On the choice of biaxial strain in the (0001) plane for a given minimum direct gap of ZrSiC2 (P3m1)

At what biaxial strain in the (0001) plane does ZrSiC2 (P3m1) attain a minimum direct gap of 0.78 eV, to within 0.02 eV? Calculations with PBEsol in Quantum ESPRESSO are used to answer this. Within this study, a crystal can be evaluated at -2, -1, 0, +1 and +2 % only.

At 0 %, the initial calculation yields 0.70 eV. This is below the target, and a single run does not show in which direction to move. A second run is therefore made at -2 %, giving 0.55 eV. A linear estimate from the two latest runs gives approximately +1.1 %. The nearest available setting is +1 %, where the result is 0.78 eV. With this result inside the tolerance, the search is complete after three runs.